The task is to find the biaxial strain in the (0001) plane at which the band gap of ScAlGaInO6 (R3) reaches 2.709 eV, within 0.030 eV. This is answered by calculations with rev-vdW-DF2 in CP2K. The geometries used here come from a relaxation carried out beforehand with PBEsol. Only the settings -3, -1.5, 0, +1.5 and +3 % are available for the runs.

At 0 %, the first calculation yields 3.084 eV. As the value exceeds the target and one point gives no direction, a second calculation is carried out at -1.5 %. It yields 3.193 eV. The result moved away from the target. The next run is therefore made at +1.5 %, on the other side, and gives 2.908 eV. A linear estimate from the last two results places the target at about +3.6 %. The closest setting available, +3 %, gives 2.726 eV. This is within the tolerance, and the search ends here.